## A minimum direct gap to order: choosing from crystals of three elements

I had 14 crystals of three elements and wanted one with a minimum direct gap of 5.714 eV, give or take 0.200 eV. Using r2SCAN in GPAW, I calculated the minimum direct gap for one candidate after another.

For every candidate, the mean atomic mass is already known:

| candidate | structure | mean atomic mass (u) |
|---|---|---|
| Na2SeO4 | Fddd | 27 |
| LiPSe2 | Cm | 49 |
| CaBrCl | P2/m | 52 |
| Cs2PbSe3 | C2/m | 118 |
| Pb4SeS3 | C2/m | 125 |
| Mg3Te2Se | Imm2 | 68 |
| Si3GeO8 | C2 | 24 |
| Al2BiAs | R3m | 84 |
| NaScF4 | P-6 | 24 |
| GaIn4As5 | I-4 | 90 |
| Cd3Se2S | Imm2 | 88 |
| Zn2TeSe | P-4m2 | 84 |
| ZrGe3O8 | P-4m2 | 36 |
| BeHg2Te3 | P3m1 | 132 |

To pick the next candidate, I leaned on a pattern seen in earlier results for crystals of three elements: where the mean atomic mass is higher, the minimum direct gap is mostly smaller.

I started with Cs2PbSe3, which gives 1.373 eV. That is too low, so next comes a crystal with a lower mean atomic mass: LiPSe2, with 49 u. It gives 0.373 eV. Against the rule of thumb, the result for LiPSe2 drifted away from the target. The mean atomic mass alone does not decide, and I went on. Since the value is too low, I chose Si3GeO8, with a mean atomic mass of 24 u, which is lower. The result is 5.628 eV. With this, the search is over: this crystal is the one I was after.